Calculations with PBE in CP2K 2026.2 are used to find the share of Si replaced by Sn at which Si (P6_3/mmc) has a lattice parameter a of 4.29 Å, within 0.04 Å. Only the settings 0, 25, 50, 75 and 100 % are available for runs.

The search is started at 0 %, where 3.85 Å is obtained. 25 % was chosen next and gave 4.06 Å. It was selected because the first run, made at an extreme setting, gave a value that was too low, which leaves only the settings on one side. By linear estimate, the target should be reached at about 52 %. The next run is therefore made at 50 %, which gives 4.29 Å. With this, 4.29 Å is reached within the tolerance, and no further setting is tried.